Searching films with (100) faces for a target ionisation energy

Which of 15 films with (100) faces has an ionisation energy of 7.8 eV, within 0.2 eV? We calculate the ionisation energy for one candidate at a time, with r2SCAN+D3(BJ)-ATM in the unnamed plane-wave code.

The band gap of every candidate is already known from earlier calculations. Here they are.

```
candidate            crystal structure                   film  band gap (eV)
Al2GaInN4(100)                     I-4                  4.6 Å          1.148
Mg2ZnCd2S5(100)                   Imm2                  8.0 Å          2.733
Sr2ZnCu2S2O2(100)               I4/mmm                  4.0 Å          0.390
BiVO4(100)                    I4_1/amd                  7.3 Å          3.425
ZrSO(100)                       P4/nmm                 10.7 Å          1.866
SrCaTi2O6(100)                       –  8 Å, O at the surface          2.856
SrCu2S2(100)                    I4/mmm                 11.2 Å          0.566
SrCl2(100)                        Pnnm                 16.5 Å          5.733
GaCuS2(100)                     Pmn2_1                  3.8 Å          1.423
MgGeN2(100)                     Pna2_1                  8.3 Å          1.733
ZnAlNO(100)                     Pca2_1                  5.5 Å          2.567
ZnHg2TeS2(100)                    Imm2                  8.6 Å          1.482
SrAlGaSe4(100)                  P4/nbm                  7.7 Å          2.896
SiGeO4(100)                       Cmmm                  9.2 Å          3.447
Sr3Ca3Ti6S4O14(100)                  –  8 Å, S at the surface          1.631
```

For films with (100) faces, earlier results point one way. When the band gap is larger, the ionisation energy is mostly higher too. That helps decide which candidate to try.

For Mg2ZnCd2S5(100), the first candidate, the ionisation energy is 6.3 eV.

That is too low. So the next crystal should have a larger band gap. We pick SiGeO4(100), with 3.447 eV. It gives 8.2 eV.

Fitting a straight line to the last two results gives a band gap of about 3.297 eV. So BiVO4(100) is next, at 3.425 eV. Its result is 7.7 eV.

This crystal is the one that was sought, and the search stops.